**Mg2Ge (antifluorite): finding the pressure that gives a chosen longitudinal speed of sound**

At which pressure does the longitudinal speed of sound of Mg2Ge (antifluorite) come to 5.95 km/s, within 0.02 km/s? I answered this with PBEsol calculations in VASP. The available settings are 0, 1.5, 3 and 4.5 GPa. No runs are possible between or beyond these values.

The first run, at 1.5 GPa, gave 6.12 km/s.

The value is too high, and one run alone does not show the direction. A second run at 3 GPa gave 6.28 km/s.

A straight line through the last two runs reaches the target at about -0.1 GPa. The nearest setting available is 0 GPa, and it gave 5.94 km/s.

Since this lies within the tolerance, no further runs were needed. The search took three runs in total.

The runs described above appear in the table below, earliest first.

| pressure (GPa) | longitudinal speed of sound (km/s) |
|---|---|
| 1.5 | 6.12 |
| 3 | 6.28 |
| 0 | 5.94 |